At which biaxial strain in the (0001) plane does the energy above the undeformed crystal of MnWF6 (R-3) reach 0.45 meV/atom, within 0.05 meV/atom? This question is answered by calculations with PBE in VASP. Runs are available at -1.6, -0.8, +0.8 and +1.6 % and at no other settings.

Starting at -1.6 %, the value comes out as 0.72 meV/atom. An initial value above the target, obtained at the limit of the range, left settings on only one side to try. Next was +0.8 %: -0.03 meV/atom. Since the results at -1.6 % and +0.8 % enclose the target, -0.8 % is chosen next. The value there is 0.42 meV/atom. With this value the target of 0.45 meV/atom is met within the tolerance, and the search is finished.